### Searching crystals of space group P3m1 for a chosen elastic constant C12

Here we have 10 crystals of space group P3m1. We want one whose elastic constant C12 is 172.21 GPa, give or take 4.00 GPa. The runs use LDA in VASP, one candidate at a time. The formation energy of every candidate is known from earlier calculations. Here they are.

<table>
<tr><th>candidate</th><th>formation energy (eV/atom)</th></tr>
<tr><td>AlGaSbP</td><td>-0.2637</td></tr>
<tr><td>B3SbAsP</td><td>0.0833</td></tr>
<tr><td>Hg6TeSe3S2</td><td>-0.1771</td></tr>
<tr><td>Cd6SeS5</td><td>-0.6479</td></tr>
<tr><td>Ga3SbAsP</td><td>-0.2284</td></tr>
<tr><td>Y2Al3GaN6</td><td>-1.3590</td></tr>
<tr><td>GaBSb2</td><td>0.3079</td></tr>
<tr><td>Mg2ZnCdO4</td><td>-2.1991</td></tr>
<tr><td>LaLuO3</td><td>-3.8887</td></tr>
<tr><td>Al3SbAsP</td><td>-0.3455</td></tr>
</table>

Earlier results for crystals of space group P3m1 show a pattern. Those with a higher formation energy mostly have a lower elastic constant C12. We use this to choose the next candidate.

1. We start with Mg2ZnCdO4. The result is 109.93 GPa.
2. This is too low. So we pick a crystal with a lower formation energy: LaLuO3, with -3.8887 eV/atom. It gives 171.61 GPa.

This crystal meets the target of 172.21 GPa. The search ends after two runs.